Target: a lattice parameter a of 6.19 Å for In4SbP3 (I-42m), within 0.01 Å. The setting varied is share of P replaced by As, and each run uses GFN1-xTB in tblite. Runs can be performed only at 0, 33.3, 66.7 and 100 %.

Starting at 0 % gives 6.09 Å. Because the opening run sat at an extreme of the range and fell short, the search can move in one direction only. 33.3 % is next and yields 6.12 Å. Moving on in the same direction to 100 % gives 6.20 Å. The result is close enough to the target, and no further runs are needed.